Goal: among 10 crystals of space group Pmmn that contain oxygen, one with an effective hole mass of 1.720 mₑ, within 0.030 mₑ. I run r2SCAN in VASP 6.6.1 on the candidates one after the other. The band gap for every candidate is known from previous runs. Here they are:

| candidate | band gap (eV) |
|---|---|
| HfGeO4 | 1.8 |
| Nb2O5 | 2.7 |
| MgCdO2 | 1.7 |
| MgSnO2 | 2.0 |
| ZrGeO4 | 1.7 |
| Ta2O5 | 2.7 |
| TiSiGe2O8 | 2.2 |
| Hf2GeSnO8 | 2.8 |
| SiGe2SnO8 | 2.6 |
| SiGeSn2O8 | 2.5 |

I go by a trend among crystals of space group Pmmn that contain oxygen: a larger band gap usually comes with a larger effective hole mass. Starting with MgSnO2, I get an effective hole mass of 0.757 mₑ. Too low. I moved to Hf2GeSnO8, whose band gap is larger (2.8 eV), and got 1.700 mₑ. This is within tolerance, so the search ends here after two runs.